**Finding the biaxial strain in the (0001) plane at which GaInP2 (P3m1) reaches a target band gap**

Target: a band gap of 0.21 eV for GaInP2 (P3m1), with a tolerance of 0.01 eV. We vary the biaxial strain in the (0001) plane and calculate each case with LDA in Elk 10.4.9. Structure relaxation was done first, with PBE, and the values here build on those structures. Any run has to use one of -1.6, -0.8, 0, +0.8 and +1.6 %. Settings in between are not available.

The first calculation is at 0 %, and it gives 0.30 eV. That is too high. One run does not tell us which way to go, so we try -0.8 % next and get 0.35 eV. Fit a straight line to the last two results and the target lands at roughly +1.44 %. At +1.6 %, the nearest setting, we get 0.21 eV. The result matches 0.21 eV within the tolerance, which ends the search after three runs.